Among 12 crystals of four elements, we look for one whose formation energy lies within 0.1000 eV/atom of -2.4914 eV/atom. The calculations use SIESTA 5.4.2 at the PBEsol level, one candidate at a time. Each candidate's mean nearest-neighbour distance has already been calculated. The values are summarised in the table below.

| candidate | mean nearest-neighbour distance (Å) |
|---|---|
| CoNiPt2Si2 (R3m) | 2.314 |
| In4SeC2S (I-4) | 2.306 |
| InNiCuSb (P2_1) | 2.582 |
| BaNi2SbAs (I4mm) | 2.606 |
| Ga2BAs2P (Imm2) | 2.190 |
| TiCo2MoSi2 (P2_1/m) | 2.353 |
| SrGe2PbO6 (Fm-3m) | 2.085 |
| Al5AgWMo (P4/mmm) | 2.721 |
| SrTiAl2O6 (P4/mmm) | 1.965 |
| GaTlSeO (Pmm2) | 2.219 |
| CuGePF (P4/mmm) | 2.237 |
| HfTiVN3 (P-3m1) | 2.124 |

Earlier results for crystals of four elements show that those with a larger mean nearest-neighbour distance mostly have a higher formation energy, and this guides the choice of the next candidate.

The first candidate is TiCo2MoSi2, with a calculated formation energy of -0.7477 eV/atom. As the value exceeds the target, a crystal with a smaller mean nearest-neighbour distance is chosen next. This is SrTiAl2O6, at 1.965 Å, and the result is -2.8287 eV/atom. A straight line through the last two results puts the target at a mean nearest-neighbour distance of about 2.028 Å. Of the remaining candidates, SrGe2PbO6 comes closest (2.085 Å), and it gives -1.8935 eV/atom. After three runs, the workflow stops without finding a suitable crystal. The rule that guided the search, taken together with the values obtained, places the required mean nearest-neighbour distance between 1.965 Å and 2.085 Å. No untried candidate lies within that interval. The nearest value came from SrTiAl2O6, with -2.8287 eV/atom.